**Tuning the mean nearest-neighbour distance of LiCl (rock salt) through the share of Li replaced by Ag**

At which share of Li replaced by Ag does LiCl (rock salt) reach a mean nearest-neighbour distance of 2.76 Å, within 0.01 Å? This is answered with MACE-MPA-0+D3(BJ) calculations in MACE. Only the settings 0, 25, 50, 75 and 100 % are available for calculation.

Starting at 25 %, the result is 2.63 Å. The value lies too low. To find which way to go, the next run is at 75 %, and it gives 2.73 Å.

From a straight line through the last two results, the target lies at about 90 %. The next run is at 100 % and gives 2.76 Å. The target is met within the tolerance. The search ends with this run.